Here the biaxial strain in the (001) plane is varied until the calculated mean nearest-neighbour distance of PaInRu2 (Heusler) lies within 0.0006 Å of 2.8566 Å. All runs use PBEsol in VASP. The available settings are -1.6, -0.8, 0, +0.8 and +1.6 %, and runs at any other setting are not possible.

The initial run is made at +1.6 % and returns 2.8712 Å. The value obtained so far is too high. Because stretching a crystal usually moves its atoms apart, the search moves to 0 %, which gives 2.8593 Å. Continuing in the same direction, which proved correct but insufficient, the run at −0.8 % yields 2.8586 Å. The last step moved the value in the right direction but not far enough, so the next run goes further, to −1.6 %, and gives 2.8570 Å. The result is within the tolerance, so the workflow accepts it and stops the search.